### Finding a crystal with a given minimum direct gap among crystals of two elements

Target: a minimum direct gap of 7.7 eV, within 0.3 eV, from a pool of 11 crystals of two elements. Each run covers one candidate, using HSE06@PBE in GPAW 26.7.0. Geometries were relaxed with PBEsol before the runs reported here.

The candidates and their known mean atomic masses are as follows.

```
candidate         mean atomic mass (u)
GeO2 (Pccn)                         35
Bi2O3 (P2_1/c)                      93
SiO2 (P6_522)                       20
CaSe (rock salt)                    60
SiO2 (P3_121)                       20
ZrSe2 (Pbcn)                        83
CaC2 (I4/mmm)                       21
SiGe7 (P3m1)                        67
In7Te10 (R32)                      122
LiO (P-62m)                         11
Al4O5 (Cmcm)                        21
```

The choice is guided by earlier results for crystals of two elements: where the mean atomic mass is higher, the minimum direct gap is mostly smaller. The first candidate is GeO2, with a minimum direct gap of 5.2 eV. The value lies below the target. Next is SiO2 (P6_522), whose mean atomic mass of 20 u is lower, and it gives 7.6 eV. That matches the target of 7.7 eV, and the search among crystals stops here.